Problem: which of 9 sheets that contain indium has a band gap of 0.37 eV, within 0.07 eV? I calculate the band gap with PBEsol in GPAW 26.7.0, one candidate at a time.

The table below shows the mean nearest-neighbour distance for every candidate, taken from earlier calculations.

```
candidate,mean nearest-neighbour distance (Å)
In3Sb3Te6SeS2,2.83
InBi2SbTe6,2.98
InSnSbTe4,2.99
In2Se5,2.58
AlGaIn2Te2Se2,2.57
Ga3InS4,2.37
InBi2SbSe6,2.79
AlGa2In3S6,2.41
InBi2SbS6,2.66
```

In earlier results for sheets that contain indium, the band gap is mostly smaller when the mean nearest-neighbour distance is larger. This tells me which candidate to try. For InBi2SbS6, my first candidate, I obtain 0.94 eV. To bring the value down I need a larger mean nearest-neighbour distance, so I calculate In3Sb3Te6SeS2 (2.83 Å) and find 0.48 eV. Too high. I move to a larger mean nearest-neighbour distance and choose InBi2SbTe6 (2.98 Å), which gives 0.34 eV. This crystal meets the requirement, and the search ends.